The task: find one of 12 point defects in crystals that contain gallium whose substitution energy is 2.397 eV, within 0.200 eV. We calculate candidates one by one with r2SCAN in VASP.

Here is the distance to the site's neighbours of each candidate, as known from earlier calculations.

| candidate | crystal structure | defect | mean distance to neighbours (Å) |
|---|---|---|---|
| ZnGa2S4 | I-4 | Si-doped, cell of 35 atoms | 2.248 |
| AlGa3Sb4 | P3m1 | As-doped, cell of 32 atoms | 2.530 |
| GaAl3N4 | Pm | Mg-doped, cell of 32 atoms | 2.041 |
| Al2GaF9 | Cmmm | S-doped, cell of 24 atoms | 2.207 |
| GaIn2Te3 | P-3m1 | I-doped, cell of 24 atoms | 3.275 |
| AlGa2In2Sb5 | Imm2 | Cd-doped, cell of 30 atoms | 2.796 |
| Ga3Pt5 | Cmmm | Zn-doped, cell of 32 atoms | 2.783 |
| AlGa5N6 | R3 | C-doped, cell of 48 atoms | 1.961 |
| GaInN2 | I-42d | Pb-doped, cell of 32 atoms | 2.214 |
| Ga7Te10 | R32 | Cl-doped, cell of 34 atoms | 2.862 |
| K2NaGaAs2 | C2/c | Pb-doped, cell of 24 atoms | 2.826 |
| GaB5As3P3 | P3m1 | Pb-doped, cell of 36 atoms | 2.558 |

We draw on earlier results for point defects in crystals that contain gallium. In these, a larger distance to the site's neighbours mostly means a lower substitution energy. That steers the choice.

First we calculate Mg-doped GaAl3N4. We get 3.531 eV. This is too high. So we pick a crystal with a larger distance to the site's neighbours: Si-doped ZnGa2S4, with 2.248 Å. It gives 2.494 eV. So this crystal is the one we want. The search ends.